Finding the biaxial strain in the (001) plane that gives LiBiI4 (Imma) a target in-plane stress

For LiBiI4 (Imma), find the biaxial strain in the (001) plane that gives an in-plane stress of 0.17 GPa, to within 0.02 GPa. You compute each setting with PBE in CP2K 2026.2. Only the settings -1, -0.5, +0.5 and +1 % are available for runs.

The first run, at -0.5 %, gives -0.10 GPa. So far the result is too low. We know that more stretching needs more tensile stress. This tells us which side to search, and the next run uses +1 %, which gives 0.17 GPa. With this result the search is complete.